Finding the strain along [1-100] under uniaxial stress that gives Ta2N (P-31m) a target uniaxial stress

Which strain along [1-100] under uniaxial stress brings the uniaxial stress of Ta2N (P-31m) to 6.21 GPa, within 0.60 GPa? PET-MAD-S 1.6 calculations in UPET 0.3.1 give the answer. We can run at -2.4, -1.2, +1.2 and +2.4 % only.

The first run, at −2.4 %, gives −6.08 GPa. Because more stretching needs more tensile stress, a value that is too low points to +1.2 % as the next setting. It gives 3.04 GPa.

Drawing a straight line through the last two results puts the target near +2.5 %. The closest available setting is +2.4 %, which gives 6.01 GPa. The result is within tolerance, which ends the search after three runs.